Our aim was to tune the biaxial strain in the (001) plane until the band gap of SrCaTi2O6 (P4mm) came within 0.002 eV of 1.833 eV. All runs were done in Quantum ESPRESSO with PBEsol. The calculations could be done at 0, +1.2, +2.4 and +3.6 % only.

The first run, at 0 %, gives 1.838 eV. The value from the first run, at the extreme setting, was too high. With only one direction left to go, we moved on to +1.2 %. This run gave 1.832 eV. This meets the target: at +1.2 %, the value is 1.832 eV, which is close enough to 1.833 eV. We needed two runs in total. If we interpolate between our runs, the value would be exactly 1.833 eV at roughly +1.00 %.